## Locating the biaxial strain in the (010) plane at which Ti3NbSi2C2 (Pmm2) attains a given density

Using optB88-vdW in SIESTA 5.4.2, we determined the biaxial strain in the (010) plane required for the density of Ti3NbSi2C2 (Pmm2) to equal 4.699 g/cm³ within 0.007 g/cm³. Runs are available at -0.5, 0, +0.5 and +1 % and at no other settings.

An initial calculation at +1 % returned 4.602 g/cm³. It is known that stretching a crystal usually lowers its density. With the current value too low, the search moved to +0.5 %, where the result was 4.638 g/cm³. The last two results, joined by a straight line, point to about −0.35 %. A calculation at the nearest available setting, −0.5 %, gave 4.713 g/cm³. The results at −0.5 % and +0.5 % bracket the target. A run at the intermediate setting 0 % yielded 4.676 g/cm³. No setting met the tolerance. The target of 4.699 g/cm³ lies between the results for −0.5 % and 0 %, which are neighbouring settings, but neither result is close enough. The nearer of the two is −0.5 %, with 4.713 g/cm³, and linear interpolation between them places the target at about −0.31 %.